**A search among crystals of space group P6_3/mmc for a chosen elastic constant C33**

Calculations in UPET 0.3.1 with PET-OMAD-S give the elastic constant C33 of one candidate at a time. The search covers 12 crystals of space group P6_3/mmc. The target is 269.88 GPa, within 10.00 GPa.

The mean nearest-neighbour distance of every candidate is known from earlier calculations. Here they are.

<table>
<tr><th>candidate</th><th>mean nearest-neighbour distance (Å)</th></tr>
<tr><td>BaHgAs</td><td>3.05</td></tr>
<tr><td>Hf4AlC3</td><td>2.34</td></tr>
<tr><td>Na3As</td><td>2.94</td></tr>
<tr><td>KZnAs</td><td>2.79</td></tr>
<tr><td>Li2CuP</td><td>2.42</td></tr>
<tr><td>Sn</td><td>2.82</td></tr>
<tr><td>KAuTe</td><td>3.01</td></tr>
<tr><td>Ti3SiC2</td><td>2.19</td></tr>
<tr><td>YAgO2</td><td>2.09</td></tr>
<tr><td>LiZn3</td><td>2.65</td></tr>
<tr><td>KNbO2</td><td>2.26</td></tr>
<tr><td>AlCN2</td><td>1.47</td></tr>
</table>

Earlier results for crystals of space group P6_3/mmc show a trend. Those with a larger mean nearest-neighbour distance mostly have a lower elastic constant C33. This guides the choice.

The first candidate is KNbO2. Its elastic constant C33 comes out at 286.19 GPa.

The value is above the target. Next is Hf4AlC3, with a larger mean nearest-neighbour distance of 2.34 Å. It gives 266.47 GPa.

With 266.47 GPa, Hf4AlC3 meets the target. In total, two runs were made.